The aim is to identify the pressure for which the lattice parameter a of Si7PbC8 (P3m1) equals 3.14 Å to within 0.01 Å. This is addressed by calculations with UPET 0.3.1 at the PET-OMat-S level. Runs can be carried out at 0, 5, 10 and 20 GPa and at no other settings.

The first calculation, at 0 GPa, gives 3.16 Å.

It is known that pressure usually shortens the lattice parameters. With the value so far too high, 5 GPa was therefore calculated next, giving 3.14 Å. This result meets the target within the tolerance. The search was accordingly concluded, two runs having been made in all.